The aim here is to find the biaxial strain in its plane at which the electron affinity of WS2 (single layer) reaches 4.69 eV, within 0.03 eV. This is done with calculations using r2SCAN in VASP 6.6.1. No settings other than 0, +1, +2 and +4 % can be used in the calculations.

The search starts at 0 %, where the result is 3.98 eV. Since the first result was too low and it came from the setting at the very end of the range, the search had to move in the only direction left. This led to +1 %, which gave 4.17 eV.

The last two results suggest, using a straight line, that the target lies at about +3.7 %. The run at +4 %, the nearest available setting, gives 4.68 eV. Since this lies within the tolerance, no further runs are needed.